# Searching films that contain carbon for a given ionisation energy

Here the search is over 11 films that contain carbon for an ionisation energy of 5.7 eV, allowing 0.1 eV. The calculations are done one at a time with PBEsol in VASP 6.6.1.

Earlier calculations give the band gap for every candidate, listed below.

```
candidate       crystal structure             film  band gap (eV)
LiC(010)                     Immm           16.9 Å            2.6
ScAlTeC(11-20)                R3m           15.2 Å            0.5
Si3GeC2(100)                 Imm2            7.8 Å            0.2
Al2TeC(11-20)                 R3m            7.2 Å            0.8
Si2CN4(100)                  Aea2           13.8 Å            3.7
Zr4P4C(100)                I4/mmm            4.6 Å            0.5
HfTiC2(10-10)                R-3m            3.6 Å            0.4
HfSiC2(11-20)              P6_3mc            5.0 Å            0.2
SiC(10-10)               wurtzite  8.0 Å, H-capped            2.8
AlInTeC(11-20)                R3m            7.2 Å            0.4
Si2GeC(010)                    Cm            3.4 Å            0.8
```

Earlier results show that, for films that contain carbon, those with a larger band gap mostly have a higher ionisation energy. The choice of candidates follows this. First up is HfSiC2(11-20), and its ionisation energy is 3.9 eV. Too low, so the next choice is SiC(10-10), whose band gap is larger at 2.8 eV. The result is 5.0 eV. That is too low, so the next candidate should have a larger band gap: Si2CN4(100), with 3.7 eV. It gives 6.6 eV. To sum up the three runs: the results and the search rule point to a band gap somewhere between 2.8 eV and 3.7 eV for the crystal we want. Looking through the candidates not yet tried, none has a band gap in that interval. The best result so far remains 5.0 eV, for SiC(10-10).